Which strain along [001] under uniaxial stress brings the density of ZrTiTe4 (P2/m) to a set value?

At which strain along [001] under uniaxial stress does the density of ZrTiTe4 (P2/m) reach 6.28 g/cm³, within 0.01 g/cm³? You answer this with r2SCAN+D3(BJ) calculations in VASP. Only the settings -2, -1, 0, +1 and +2 % are available for runs.

The search begins at 0 %, which gives 6.24 g/cm³.

The current value is too low. From physics we know that stretching a crystal usually lowers its density, so −1 % is the sensible next choice. It yields 6.28 g/cm³. With this result the search is complete.